Here the goal is a lattice parameter a of 3.71 Å for Er2BiO2 (I4/mmm), to within 0.01 Å, by adjusting the pressure. I did the calculations with PBEsol in VASP. The only settings I can do runs at are 0, 4, 8 and 12 GPa.

I started at 0 GPa and got 3.81 Å. At this point the value is too high. Since pressure usually shortens the lattice parameters, I moved to 4 GPa, which gave 3.73 Å.

That moves toward the target but falls short, so I pushed on to 8 GPa. The result is 3.71 Å. Since this is within the tolerance, I ended the search here.